## Searching crystals of space group P3_221 for a target elastic constant C33

Among 8 crystals of space group P3_221, we look for one whose elastic constant C33 equals 71 GPa to within 2 GPa. The elastic constant C33 is calculated with PBE in VASP, one candidate after another. Each candidate's mean nearest-neighbour distance is already available from earlier calculations, and the table below sets these values out.

| candidate | mean nearest-neighbour distance (Å) |
|---|---|
| Te | 2.8914 |
| SiO2 | 1.6255 |
| S | 2.0713 |
| HgTe | 2.7442 |
| Se | 2.4040 |
| SnO2 | 1.9707 |
| GeO2 | 1.7656 |
| CdSe | 2.6842 |

Earlier results for crystals of space group P3_221 show that those with a larger mean nearest-neighbour distance mostly have a lower elastic constant C33, and this guides our choice among the candidates.

1. The search opens with S, whose calculated elastic constant C33 is 93 GPa.
2. This is too high, so a crystal with a larger mean nearest-neighbour distance is chosen next: Se, with a mean nearest-neighbour distance of 2.4040 Å. It gives 71 GPa.

This crystal thus meets the target of 71 GPa within the tolerance, and the search is complete after two runs.